### A search over films with (001) faces for a given density of states near the Fermi level

Which of these 14 films with (001) faces has a density of states near the Fermi level of 0.833 states/eV per atom, within 0.020 states/eV per atom? To find out, I calculate the density of states near the Fermi level for one candidate at a time with PBE in Quantum ESPRESSO.

From earlier calculations, the mean nearest-neighbour distance of each candidate is already known. Here they are:

```
candidate	crystal structure	film	mean nearest-neighbour distance (Å)
In2Ni3Bi2(001)	C2/m	5.2 Å	2.58
HfC(001)	rock salt	20.9 Å	2.29
In2B(001)	Pnnm	9.5 Å	2.32
AuSn4(001)	Ccce	6.7 Å	2.74
YNi(001)	Pnma	8.2 Å	2.61
LaNiBN(001)	P4/nmm	22.4 Å	1.91
Ti3CN2(001)	Immm	18.2 Å	2.10
InP(001)	rock salt	8.3 Å	2.73
Ru(001)	–	10 Å, Ru at the surface	2.63
Nb4AlTe8(001)	F-43m	16.9 Å	2.70
Zr2TiC3(001)	Immm	19.5 Å	2.23
ZrTe(001)	Pnma	14.0 Å	2.89
In(001)	I4/mmm	11.6 Å	3.39
MnS(001)	rock salt	20.4 Å	2.52
```

Among films with (001) faces, a larger mean nearest-neighbour distance has mostly gone with a higher density of states near the Fermi level in earlier results. That helped decide which candidate to try.

Starting with Nb4AlTe8(001), the result was 0.528 states/eV per atom. That is too low, so the next candidate has a larger mean nearest-neighbour distance: ZrTe(001), with 2.89 Å. It gave 0.826 states/eV per atom. That matches the target of 0.833 states/eV per atom within the tolerance, so this is the crystal I was looking for. It took two runs to find it.